This report tracks a search: we vary the strain along [001] under uniaxial stress for CaB6 (Pm-3m) until its mean nearest-neighbour distance reaches 1.8354 Å within 0.0008 Å, calculating with MACE-MPA-0+D3(BJ) in MACE 0.3.16. At present the workflow accepts just the settings -2.25, -1.5, -0.75 and 0 %.

The first result is 1.8378 Å, at 0 %. The result so far is too high. Since stretching a crystal usually moves its atoms apart, the search moves to −1.5 %, which gives 1.8296 Å. A linear estimate from the last two runs puts the target near −0.44 %. We run the nearest available setting, −0.75 %, and get 1.8336 Å. Neither −0.75 % nor 0 % reaches the tolerance, although 1.8354 Å lies between their results. The search therefore stops with −0.75 % as the nearest setting, giving 1.8336 Å, and estimates by a straight line that the target falls at about −0.43 %.